### The mean nearest-neighbour distance of BN (single layer) as a function of share of B replaced by Al

The aim is the share of B replaced by Al that brings the mean nearest-neighbour distance of BN (single layer) to 1.4461 Å within 0.0200 Å. The calculations use PBE+D3 in Quantum ESPRESSO. Calculations are available only at 0, 25, 50, 75 and 100 %.

At 25 %, the first calculation yields 1.5005 Å.

The value is too high. One run cannot indicate the direction, so we add a second run at 75 %, which gives 1.6239 Å.

A straight line through the two most recent points meets the target near 3 %. The run at 0 %, the nearest possible setting, yields 1.4494 Å.

With this, the search for 1.4461 Å is complete after three runs.